Using CP2K 2026.2 at the PBE+D3 level, I search 10 crystals of three elements for an effective hole mass of 1.31 mₑ, with a tolerance of 0.07 mₑ, calculating one candidate at a time. For the crystal structures, I relied on a prior relaxation performed with r2SCAN.

The table gives the minimum direct gap of every candidate, as obtained in earlier calculations.

```
candidate         minimum direct gap (eV)
Cd3SeS2 (R3)                         0.88
Zn4Te3Se (I-42m)                     1.13
LaHO2 (P2_1/m)                       4.27
Ga2CdSe4 (I-4)                       1.46
CsRbO2 (Imm2)                        1.89
InAlN2 (Cm)                          1.26
SiGeO4 (P2_1/c)                      2.98
Cd4Te3Se (I-42m)                     0.58
Zn3SeS2 (R3)                         1.79
Mg3SeS2 (R3)                         2.98
```

Among crystals of three elements, a larger minimum direct gap has mostly gone with a larger effective hole mass in earlier results, and I rely on this to choose among the candidates. I begin with Ga2CdSe4 and find an effective hole mass of 0.33 mₑ. Too low. A crystal with a larger minimum direct gap comes next, namely SiGeO4 at 2.98 eV, which gives 1.32 mₑ. The value agrees with 1.31 mₑ within the tolerance, so this crystal is the answer to the search.